Finding the biaxial strain in the (111) plane that gives SiSn (zinc blende) a chosen band gap

At what biaxial strain in the (111) plane does the band gap of SiSn (zinc blende) come to 0.31 eV, within 0.02 eV? I answered this with LDA calculations in Elk 10.4.9. Before these calculations, the structures were relaxed using a different method, PBEsol. In practice, runs were possible at the following settings and no others: -4.5, -3, -1.5 and 0 %.

I started at 0 %, which gives 0.40 eV. The first run used the setting at one end of the available range, and the value it gave was too high. This meant that only the settings on one side of it were left to try, so the next run used -3 %, which gave 0.21 eV. The last two runs, joined by a straight line, point to about -1.4 %. At -1.5 %, the closest setting to that, the value is 0.32 eV. The result is within the tolerance of the target, so the search finished after three runs.

For reference, every run is summarised in the following table in the order it was performed.

```
strain (%)	band gap (eV)
0	0.40
-3	0.21
-1.5	0.32
```